Which of 9 crystals of four elements has a minimum direct gap of 4.45 eV, within 0.10 eV? The minimum direct gap is calculated for one candidate at a time, with r2SCAN in VASP. The table below lists the mean nearest-neighbour distance of every candidate, taken from earlier calculations.

\begin{tabular}{lr}
\hline
candidate & mean nearest-neighbour distance (Å) \\
\hline
HfTi2Pb3O9 (Cmmm) & 2.0987 \\
Tl2CdGeTe4 (I-42m) & 2.8871 \\
LaSc5Al2O12 (Cm) & 1.9225 \\
Mg4HfTiO8 (P222\_1) & 1.9748 \\
La2TaAlO7 (Cmmm) & 2.1148 \\
CaMg2CdSe4 (Cm) & 2.6126 \\
ZrTi2Ge3O9 (P4/mmm) & 2.0846 \\
CsMo2BiO8 (P-3m1) & 1.9314 \\
Bi4TeSeO4 (Cmmm) & 2.5403 \\
\hline
\end{tabular}

Since earlier results for crystals of four elements show that a larger mean nearest-neighbour distance mostly comes with a smaller minimum direct gap, the candidates are chosen with this in mind. The calculation for HfTi2Pb3O9, the first candidate, yields 2.51 eV. The result falls short of the target. The next candidate therefore has a smaller mean nearest-neighbour distance: CsMo2BiO8 (1.9314 Å), which gives 3.94 eV. Too low. We move to a smaller mean nearest-neighbour distance and take LaSc5Al2O12, whose mean nearest-neighbour distance is 1.9225 Å. The result is 4.49 eV. This agrees with the target of 4.45 eV within the tolerance, which identifies the crystal sought after three runs.